Screening crystals of four elements for a given formation energy

Among 12 crystals of four elements, which one comes to a formation energy of -3.254 eV/atom, within 0.100 eV/atom? To find out, SevenNet-0 calculations are run in SevenNet, one crystal at a time. The mean nearest-neighbour distance of each candidate is known from earlier calculations:

| candidate | structure | mean nearest-neighbour distance (Å) |
|---|---|---|
| KYCu2O4 | Amm2 | 2.009 |
| Zr4Pt3RuSi4 | Pm | 2.577 |
| Mg3Zn4CdO8 | Pm | 2.005 |
| LuYAl2O6 | P-3m1 | 1.941 |
| TaPb2BiO6 | P4/mmm | 2.246 |
| Ni3PtSi2Ge2 | Pm | 2.356 |
| SmY2ClO4 | P4/mmm | 2.380 |
| GeSnTeSe | Cm | 2.795 |
| ZnCd2HgS4 | Cm | 2.462 |
| SrCaPt3O8 | R3m | 2.103 |
| GaIn2As2P | I-4m2 | 2.547 |
| Mg3HgSe2S2 | P3m1 | 2.522 |

In previous results for crystals of four elements, the formation energy is mostly higher when the mean nearest-neighbour distance is larger. That trend guides which candidate to try.

1. First calculated: GeSnTeSe, giving -0.266 eV/atom.
2. Since the value lies above the target, we take KYCu2O4, whose mean nearest-neighbour distance is smaller at 2.009 Å. Its result is -1.527 eV/atom.
3. Above the target. Next is LuYAl2O6, with a mean nearest-neighbour distance of 1.941 Å, which is smaller. The calculation gives -3.311 eV/atom.

Since this lies within the tolerance, the search ends with this crystal.